**Protocol: setting the lattice parameter c of Ta2O5 (Pbam) through the share of Ta replaced by Nb**

For Ta2O5 (Pbam), the share of Ta replaced by Nb is to be found at which the lattice parameter c comes to 3.5824 Å ± 0.0010 Å. Each setting is calculated with MACE-MPA-0 in MACE. We can perform runs at 0, 25, 50, 75 and 100 %, but at no other settings.

A first calculation at 100 % returns 3.6005 Å.

The value obtained at the extreme setting used first is too high. This leaves only the settings on one side to be examined, beginning with 75 %, for which the calculation gives 3.5949 Å.

Assuming a straight-line dependence through the last two runs, the target would be met at about 19 %. At 25 %, the nearest available setting, the result is 3.5829 Å.

At 25 %, with 3.5829 Å, the target is met, after three runs in total.